## Finding the strain along [1-100] under uniaxial stress that gives Sr3CrN3 (P6_3/m) a set volume per atom

The task was to find the strain along [1-100] under uniaxial stress that brought the volume per atom of Sr3CrN3 (P6_3/m) to 20.69 Å³, within 0.02 Å³. Calculations were done with PET-OMat-S in UPET 0.3.1. The search was limited to the settings for which runs were possible, namely 0, +1, +2 and +3 %.

A first run at 0 % gave 20.28 Å³.

Because stretching a crystal usually gives it more volume, and the value so far was too low, we moved to +1 %. It gave 20.41 Å³.

A straight line through the last two runs reached the target at about +3.2 %. The nearest available setting was +3 %, which gave 20.68 Å³.

This was within the tolerance, and the search ended after three runs.